Locating a target Fermi velocity among crystals that contain platinum

Calculations with r2SCAN-L in VASP are made for one candidate at a time, to find which of 11 crystals that contain platinum has a Fermi velocity of 3.311 ×10⁵ m/s within 0.080 ×10⁵ m/s.

The table below lists the mean nearest-neighbour distance of the candidates as known from earlier calculations.

| candidate | mean nearest-neighbour distance (Å) |
|---|---|
| MnCoPtGe (F-43m) | 2.6260 |
| Pt3Rh (Cu3Au type) | 2.7851 |
| CuPt3 (Cmmm) | 2.7447 |
| PtRu (CsCl type) | 2.6953 |
| FeNiPt2 (P4/mmm) | 2.6636 |
| TiPt (Pmma) | 2.7527 |
| TiPt (CsCl type) | 2.7484 |
| TiPt (R-3m) | 2.7586 |
| FePt (P4/mmm) | 2.6964 |
| Cu3Pt (I4/mmm) | 2.6140 |
| NbPt (CsCl type) | 2.8120 |

Among crystals that contain platinum, a lower Fermi velocity is mostly seen where the mean nearest-neighbour distance is larger, according to earlier results. This guides the selection. The search starts with TiPt (R-3m), giving 3.184 ×10⁵ m/s. Too low a value is obtained, so the search moves to a smaller mean nearest-neighbour distance. For TiPt (Pmma), with 2.7527 Å, the result is 3.368 ×10⁵ m/s. With this result, the search is concluded. This crystal meets the target.